Sought: the biaxial strain in the (010) plane that gives AgCNO (Cmcm) a volume per atom of 14.76 Å³, within 0.02 Å³. All runs were made with r2SCAN+D4 in the unnamed code. No settings other than -0.8, 0, +0.8 and +1.6 % were considered in the calculations.

The value obtained in the first run, at +1.6 %, is 15.10 Å³. The next run used 0 %, which gave 14.76 Å³. This setting was chosen on the side indicated by physics, since stretching a crystal usually gives it more volume and the preceding value was too high. The target 14.76 Å³ is thereby reached within the tolerance, and no further runs were made.